### Picking a crystal from crystals of space group I-42d by its minimum direct gap

In this example we had 8 crystals of space group I-42d and wanted to find one with a minimum direct gap of 1.47 eV, within 0.09 eV. We calculated the minimum direct gap with r2SCAN in the unnamed plane-wave code, one candidate at a time.

The mean atomic mass of each candidate was known beforehand and is listed below.

| candidate | mean atomic mass (u) |
|---|---|
| ZnGeAs2 | 72 |
| BeGeAs2 | 58 |
| CuBS2 | 35 |
| LiAlS2 | 25 |
| Cd2TeSe | 108 |
| MgCdSe2 | 74 |
| ScCuS2 | 43 |
| NaGaS2 | 39 |

We used a trend seen in earlier results for crystals of space group I-42d: those with a higher mean atomic mass mostly had a smaller minimum direct gap. This guided which candidate we picked.

Our first calculation was for ZnGeAs2, which gave 0.60 eV.

The result was below the target. We therefore picked BeGeAs2, with a lower mean atomic mass of 58 u, and got 1.38 eV.

The value lay within the tolerance, so this crystal was the one, and the search was complete after two runs.